### Searching films that contain indium for a wanted surface energy

The question: which of 10 films that contain indium has a surface energy of 0.81 J/m², within 0.04 J/m²? The surface energy is calculated with SevenNet-l3i5 in SevenNet, one candidate at a time.

The mean nearest-neighbour distance of every candidate is known from earlier calculations. Here they are.

```
candidate         crystal structure    film  mean nearest-neighbour distance (Å)
InTe(101)                    I4/mcm   5.5 Å                               2.9540
Cr2In(110)                   I4/mmm   4.3 Å                               2.4256
ScGaIn2O6(11-20)              P-6m2   3.4 Å                               1.9721
GaInSb2(11-20)                 P3m1   4.5 Å                               2.6977
GaIn2As2N(100)                 Imm2   5.9 Å                               2.1882
GaInSbN(11-20)                  R3m   3.9 Å                               2.0958
Hf2In2O7(010)                  C2/m   9.0 Å                               1.9991
AlInO3(010)                      Cc  12.3 Å                               1.8184
ScGa2InO6(10-10)              P-3m1  11.5 Å                               1.9807
Li3In(110)                    Fm-3m   4.7 Å                               2.8186
```

Among films that contain indium, a larger mean nearest-neighbour distance mostly goes with a lower surface energy. Earlier results show this. It guides which candidate to try next.

We start with GaInSbN(11-20). The result is 0.22 J/m².

Too low. The next choice is ScGaIn2O6(11-20), whose mean nearest-neighbour distance is smaller, at 1.9721 Å. Its result is 0.80 J/m².

That crystal meets the target of 0.81 J/m². The search ends after two runs.